Finding a crystal with a given ionisation energy among films with (100) faces that contain antimony

The search covers 10 films with (100) faces that contain antimony, with the goal of an ionisation energy of 5.208 eV within 0.080 eV. One candidate at a time is calculated with HSE06, run in VASP. Before these calculations, all structures were relaxed with PBEsol.

The band gap of each candidate is already known from earlier calculations and is listed in the table below.

| candidate | crystal structure | film | band gap (eV) |
|---|---|---|---|
| Ga3SbAs2(100) | I-4m2 | 6.2 Å | 0.345 |
| In3SbP2(100) | I-4m2 | 4.3 Å | 1.768 |
| Al3Sb2P(100) | Cmc2_1 | 12.5 Å | 1.836 |
| Al5Sb3As2(100) | I-4m2 | 4.2 Å | 1.979 |
| Al5SbAs4(100) | I-4m2 | 6.1 Å | 0.392 |
| Sr2Zn2SbAsF2(100) | – | 8 Å, Sb at the surface | 1.125 |
| La2Zn2BiSbO2(100) | – | 8 Å, Bi at the surface | 0.874 |
| Al3SbAs2(100) | Imm2 | 4.1 Å | 2.488 |
| Na3Li2Zn5Sb5(100) | – | 11 Å, Li at the surface | 0.772 |
| AlGa2Sb2As(100) | Imm2 | 8.5 Å | 1.216 |

In earlier results for films with (100) faces that contain antimony, candidates with a larger band gap have mostly had a higher ionisation energy. This is used here to narrow the choice.

1. For Na3Li2Zn5Sb5(100), the first candidate, the result is 4.490 eV.
2. The result lies below the target, so the next choice is AlGa2Sb2As(100), with a larger band gap of 1.216 eV. This gives 5.078 eV.
3. To raise the value toward the target, we move to a larger band gap with In3SbP2(100), whose band gap is 1.768 eV. Its result is 5.105 eV.
4. As the result falls short of the target, we turn to a crystal with a larger band gap, namely Al3Sb2P(100) (1.836 eV), which yields 5.575 eV.

In total the search used four runs. By the results obtained and the rule that steered the choice of candidates, the crystal being sought should have a band gap somewhere between 1.768 eV and 1.836 eV. Since none of the remaining candidates lies in this range, the search ends without finding one. Among the results, In3SbP2(100) came closest with 5.105 eV.